Using GPAW 26.7.0 with GLLB-SC, 10 crystals that contain germanium are screened one at a time for a minimum direct gap of 0.9 eV, within 0.2 eV. Relaxation of the crystal structures had been carried out with r2SCAN beforehand. Each candidate's mean atomic mass is available beforehand, as listed here.

| candidate | structure | mean atomic mass (u) |
|---|---|---|
| Si2Ge3Sn | Imm2 | 65.46 |
| SiGe5N8 | F-43m | 35.95 |
| In2Ge2O7 | C2/m | 44.26 |
| Hf3Ge3N8 | C2 | 61.82 |
| Si3Ge3N8 | P-6 | 29.59 |
| K2Hg3Ge2S8 | C2 | 72.11 |
| Si7Ge | Cm | 33.65 |
| Ge2Sb2Te3S2 | Cm | 92.86 |
| TlGeI3 | R3m | 131.54 |
| Si2GeSnO8 | P3 | 31.29 |

Earlier results for crystals that contain germanium show that those with a higher mean atomic mass mostly have a smaller minimum direct gap. This guides the choice of candidates.

1. The first candidate is SiGe5N8, and its minimum direct gap comes out as 3.8 eV.
2. Next, Ge2Sb2Te3S2, picked for its higher mean atomic mass of 92.86 u because the last value was too high. It returns 0.7 eV.

Target of 0.9 eV met. This crystal is the one the search was after.